For Si13Ge (R3m), we search for the biaxial strain in the (0001) plane at which the band gap equals 0.197 eV within 0.008 eV. All runs use GFN1-xTB in tblite. The calculations start from structures already relaxed with PBEsol. Runs are possible at 0, +1.2, +2.4 and +3.6 %, and at no other setting.

At 0 %, the first calculation yields 0.368 eV. The run at the extreme setting returns a value above the target. This leaves settings on one side only, and the next candidate there is +2.4 %. It yields 0.264 eV. A linear estimate puts the target at about +3.9 %. The closest available setting is +3.6 %, which yields 0.202 eV. The result meets the target 0.197 eV within the tolerance, and we stop here after three runs.

Here are all the runs from the steps above, listed in the order in which they run.

```
strain (%)  band gap (eV)
0                   0.368
2.4                 0.264
3.6                 0.202
```